Here the question is at which biaxial strain in the (010) plane the strain normal to the plane of AgBi2 (Cmcm) comes to 1.46 % (within 0.30 %). Calculations with PET-OMat-S in UPET provide the answer. Runs are available at -2.4, -1.2, +1.2 and +2.4 % and at no other settings.

The first run, at -2.4 %, gives 3.51 %. The value so far is too high. Since a crystal that is stretched in a plane usually gets thinner across it, the next run moved to +1.2 %, which gave -1.66 %. Following a straight line through the two most recent runs, we expect the target around -1.0 %. At -1.2 %, the nearest available setting, we obtain 1.60 %. This meets the target of 1.46 % within the tolerance, which concludes the search.

The runs are gathered below, in the same order in which they were performed.

| strain (%) | normal strain (%) |
|---|---|
| -2.4 | 3.51 |
| 1.2 | -1.66 |
| -1.2 | 1.60 |